At which strain along [0001] under uniaxial stress does the density of InAlSb2 (R3m) hit 4.80 g/cm³, within 0.01 g/cm³? We find out by running PBE calculations in CP2K 2026.2. The choice is restricted to the settings we can actually run, which are -3, -2, -1 and 0 %.

First up is -2 %, giving 4.84 g/cm³.

So far the result is too high. We know that stretching a crystal usually lowers its density, so that points to -1 % as the next setting. It gives 4.81 g/cm³. That result is within the tolerance, which wraps up the search after two runs.